The question is at which pressure the lattice parameter a of Ga2Au (antifluorite) reaches 6.0824 Å, within 0.0100 Å. Calculations with PBE+D3 in CP2K answer it. The set of accessible settings is limited to 0, 2.5, 5 and 10 GPa.

The search starts at 2.5 GPa. The result is 6.0529 Å.

The last result was too low. It follows from physics that pressure usually shortens the lattice parameters. The search accordingly proceeds to 0 GPa. The run gives 6.1083 Å. Between 0 GPa and 2.5 GPa there is no further setting. Their results enclose the target of 6.0824 Å. Each result is outside the tolerance. The nearest is 0 GPa. It gives 6.1083 Å. The target would be reached at about 1.2 GPa on a straight line.